Screening the density of states near the Fermi level of films that contain titanium

The candidates are 12 films that contain titanium, and the target is a density of states near the Fermi level of 0.34 states/eV per atom, within 0.02 states/eV per atom. Calculations with r2SCAN+D3(BJ)-ATM in the unnamed plane-wave code treat them one at a time. The following table collects the mean nearest-neighbour distance of each candidate from earlier calculations.

\begin{tabular}{lrrr}
\hline
candidate & crystal structure & film & mean nearest-neighbour distance (Å) \\
\hline
HfTiN2(001) & Pmmn & 5.3 Å & 2.1255 \\
Ti3MoSi2C6(100) & C2 & 9.7 Å & 1.8970 \\
LaTiO3(100) & Pnma & 5.6 Å & 2.0050 \\
TiIrO4(100) & Cmmm & 9.5 Å & 1.9170 \\
TiAl2Ag(110) & P4/mmm & 4.1 Å & 2.7136 \\
Ti4O5(100) & I4/m & 6.6 Å & 1.9733 \\
HfTiSi3Ge(100) & C2 & 6.5 Å & 2.5358 \\
ZrTiC2(110) & P4/mmm & 6.8 Å & 2.1962 \\
TiAl2(100) & Cmmm & 3.9 Å & 2.7600 \\
Ti2CN(11-20) & R-3m & 9.0 Å & 2.0494 \\
TiWSi2Ge2(110) & F222 & 4.1 Å & 2.4631 \\
TiGe2(100) & Fddd & 3.7 Å & 2.5172 \\
\hline
\end{tabular}

Among films that contain titanium, a larger mean nearest-neighbour distance mostly goes with a higher density of states near the Fermi level, according to earlier results. The search uses this trend to pick the next candidate.

The search opens with Ti3MoSi2C6(100), at 0.23 states/eV per atom. With the result below the target, the search moves to a larger mean nearest-neighbour distance and takes HfTiN2(001) (2.1255 Å), which gives 0.34 states/eV per atom. The target of 0.34 states/eV per atom is met by HfTiN2(001), at 0.34 states/eV per atom, after two runs.